# Zn2CdS3 (P3m1): biaxial strain in the (11-20) plane required for a target mean nearest-neighbour distance

For Zn2CdS3 (P3m1), the biaxial strain in the (11-20) plane giving a mean nearest-neighbour distance of 2.3268 Å within 0.0010 Å is sought by calculation (LDA, SIESTA 5.4.2). Only the following settings are open for runs: 0, +0.8, +1.6 and +2.4 %.

First run at 0 %: 2.3206 Å. So far the value is too low. The next run uses +1.6 %, chosen because stretching a crystal usually moves its atoms apart. It gives 2.3347 Å.

From a linear estimate through the last two points, the target lies at about +0.70 %. The nearest setting available is +0.8 %, which gives 2.3274 Å. The target was 2.3268 Å, and this result is within tolerance. Done.